We look for a crystal with a maximum zone-centre phonon frequency without LO shift of 223 cm⁻¹, give or take 20 cm⁻¹, among 9 crystals of space group Pmm2. The maximum zone-centre phonon frequency without LO shift is computed for one candidate after another, with PBE in VASP 6.6.1. From earlier calculations, the volume per atom is already known for every candidate:

| candidate | volume per atom (Å³) |
|---|---|
| BaPbPI | 49.1 |
| AlTlAsP | 25.8 |
| PtIrW2 | 15.3 |
| BaPbAsI | 51.5 |
| CaTi2PbO6 | 13.6 |
| BaTi2PbO6 | 14.0 |
| AlBSbP | 19.3 |
| ScCuSeO | 16.4 |
| Cs2TaNbO6 | 18.6 |

In earlier results for crystals of space group Pmm2, the ones whose volume per atom is larger mostly have a maximum zone-centre phonon frequency without LO shift that is lower, so the volume per atom is a useful guide here. Our first calculation is for BaTi2PbO6 and gives 713 cm⁻¹. The value lies above the target, and BaPbPI, whose volume per atom of 49.1 Å³ is larger, is tried next. The result is 248 cm⁻¹. A straight line through the last two results puts the target at a volume per atom of about 51.0 Å³. Of the candidates left, BaPbAsI comes nearest (51.5 Å³), and it gives 162 cm⁻¹. No candidate left to try has a volume per atom between 49.1 Å³ and 51.5 Å³, which is where the results so far and the search rule place the wanted crystal. The search therefore ends without finding it. For reference, the closest value was 248 cm⁻¹, for BaPbPI.